The task: among 12 crystals of two elements, find one whose density is 5.5 g/cm³, within 0.5 g/cm³. We run PBE in the unnamed plane-wave code for one crystal at a time. The mean atomic mass is already known for every candidate. Here it is:

| candidate | structure | mean atomic mass (u) |
|---|---|---|
| Hf4Cl3 | P4/mmm | 117.2 |
| Mn3Ag | Fm-3m | 68.2 |
| Be2Au | I4_1/amd | 71.7 |
| Ca3H2 | P-3m1 | 24.5 |
| NiSb | CsCl type | 90.2 |
| Al7C | Fm-3m | 25.1 |
| Pd3F7 | Cmmm | 45.2 |
| Sc3Re | Cu3Au type | 80.3 |
| W2S | P6_3/mmc | 133.2 |
| Mg5O | P6_3/mmc | 22.9 |
| FePt | WC type | 125.5 |
| ZnSb3 | Fm-3m | 107.7 |

We can lean on earlier results for crystals of two elements. In those, crystals with a higher mean atomic mass mostly had a higher density. The choice follows this trend. We start with Ca3H2. The result is 1.5 g/cm³. We are below the target. So we look for a higher mean atomic mass. Mn3Ag, at 68.2 u, gives 7.5 g/cm³. Using a straight line through the last two results, we aim for a mean atomic mass near 53.6 u. The best match left is Pd3F7, at 45.2 u. It gives 4.7 g/cm³. After three runs, the search stops here without a match. The results so far, read together with the rule that guided the search, put the wanted mean atomic mass between 45.2 u and 68.2 u. None of the untried candidates falls in that range. The closest result was for Pd3F7, at 4.7 g/cm³.